### Finding a crystal with a given elastic constant C44 among crystals with the cubic perovskite structure

The candidates are 12 crystals with the cubic perovskite structure. The goal is an elastic constant C44 of 16 GPa, within 4 GPa. We calculate the elastic constant C44 of one candidate after another, with PBE in Quantum ESPRESSO. Each candidate has a known volume per atom from earlier calculations. See the table.

| candidate | volume per atom (Å³) |
|---|---|
| SrTiO3 | 12.22 |
| SrHfO3 | 14.30 |
| SrSnO3 | 13.91 |
| MnTlF3 | 15.91 |
| CaTiO3 | 11.70 |
| SnPbO3 | 14.08 |
| CsCaF3 | 19.19 |
| BaRuO3 | 13.31 |
| TiGeO3 | 11.66 |
| MgTiO3 | 11.24 |
| YAlO3 | 10.27 |
| TlPbI3 | 50.90 |

Among crystals with the cubic perovskite structure, earlier results link volume per atom and elastic constant C44. A larger volume per atom mostly means a lower elastic constant C44. We pick candidates on that basis.

SrHfO3 is calculated first. Its elastic constant C44 is 80 GPa. That is too high. So a crystal with a larger volume per atom is next: CsCaF3, with 19.19 Å³. It gives 23 GPa. This is too high, so we need a larger volume per atom. TlPbI3 has 50.90 Å³. Its result is 2 GPa. Result: no crystal found. The runs so far and the search rule place the volume per atom between 19.19 Å³ and 50.90 Å³. No untried candidate lies in that range. The closest value came from CsCaF3, with 23 GPa.